We look for the biaxial strain in the (001) plane that brings the band gap of ZrHfO4 (P-4m2) to 4.404 eV (tolerance 0.030 eV), calculating with r2SCAN+rVV10 in VASP 6.6.1. The crystal structures were relaxed beforehand with PBEsol. Only the settings -2, -1, 0, +1 and +2 % are available for runs.

Starting at -2 %, the result is 4.918 eV. -1 % is tried next and gives 4.873 eV. It was the only direction left, because the first run used an extreme setting and its value was too high. The direction was right, the step too short. At 0 %, further on, the result is 4.828 eV.

The last step went the right way but not far enough, so the next run is at +1 %. It gives 4.617 eV. The last two runs, joined by a straight line, point to about +2.0 %. The closest setting we can use is +2 %, giving 4.403 eV. That is close enough to the target of 4.404 eV, and no further runs are needed.